## Product of resistivity and mean free path across crystals of two elements: finding a match to the target

The question is which of 10 crystals of two elements has a product of resistivity and mean free path of 7.55 ×10⁻¹⁶ Ω m², within 0.30 ×10⁻¹⁶ Ω m². The product of resistivity and mean free path is calculated for one candidate at a time with LDA in VASP. The crystal structures were relaxed beforehand with PBEsol. From earlier calculations, the Fermi velocity of each candidate is already known:

| candidate | structure | mean Fermi velocity (×10⁵ m/s) |
|---|---|---|
| CuIr | P4/mmm | 3.512 |
| MoP | WC type | 6.262 |
| Cu2Ag | Immm | 10.750 |
| CuMo | P4/mmm | 5.825 |
| TaB2 | P6/mmm | 9.082 |
| CuAu | P4/mmm | 10.890 |
| CuRu | WC type | 3.725 |
| TiRu | CsCl type | 7.308 |
| Cu2Ru | Immm | 3.661 |
| RuMo | WC type | 5.150 |

For crystals of two elements, earlier results show that the product of resistivity and mean free path is mostly larger where the Fermi velocity is higher, so the search follows that trend.

For the first candidate, CuAu, the calculated product of resistivity and mean free path is 8.24 ×10⁻¹⁶ Ω m². The result is too high, so a crystal whose Fermi velocity is lower comes next. That is Cu2Ag (10.750 ×10⁵ m/s), which gives 7.58 ×10⁻¹⁶ Ω m². This is the crystal we were looking for, so the search stops here.